# Which of the crystals that contain bismuth has the wanted formation energy

This section searches 11 crystals that contain bismuth for one with a formation energy of 0.35 eV/atom. A deviation of 0.03 eV/atom is allowed. Each candidate is calculated separately with PBE+D3(BJ) in Quantum ESPRESSO 7.5.

We begin with known values. The following table gives the volume per atom of each candidate from earlier calculations.

| candidate | structure | volume per atom (Å³) |
|---|---|---|
| BiBr3 | C2/m | 35.417 |
| BiSbS2I2 | Pmc2_1 | 29.247 |
| HgBiO2 | C2/m | 19.377 |
| CuBiCl4 | C2/m | 25.257 |
| InBiSb6Te12 | Pm | 31.488 |
| Bi2Sb2Te5S | C2/m | 31.141 |
| Bi2Sb2Te3Se3 | R3m | 29.657 |
| BiSb | zinc blende | 43.614 |
| Bi4TeSe5 | C2/m | 28.986 |
| Sr2CaCu2Bi2O8 | I4/mmm | 14.297 |
| BiSCl | Pnma | 25.265 |

We use a trend to guide the search. For crystals that contain bismuth, earlier results link a larger volume per atom to a higher formation energy in most cases.

The search begins with InBiSb6Te12. Its formation energy is -0.15 eV/atom.

The result falls short of the target. The next crystal needs a larger volume per atom. BiBr3 fits this with 35.417 Å³. Its result is -0.98 eV/atom.

With BiBr3, the search moved in the wrong direction. This goes against the rule of thumb. Other things besides the volume per atom must matter. The next step follows. Since the value is too low, the search moves to a larger volume per atom. The next candidate is BiSb, with 43.614 Å³. It gives 0.36 eV/atom.

The target of 0.35 eV/atom is met within the tolerance. The search over crystals took three runs.